**The in-plane stress of CoRh (WC type) as a function of biaxial strain in the (0001) plane**

Using PBE in GPAW, I searched for the biaxial strain in the (0001) plane that brings the in-plane stress of CoRh (WC type) to 7.832 GPa, within 0.900 GPa. Runs can be done at -2, -1, +1 and +2 % and at no other setting.

I began with a run at +1 % and got 4.141 GPa. The value so far is too low. Since more stretching needs more tensile stress, I moved to +2 %, which gave 7.750 GPa. Since this lies within the tolerance, no further runs were needed. The search took two runs in total.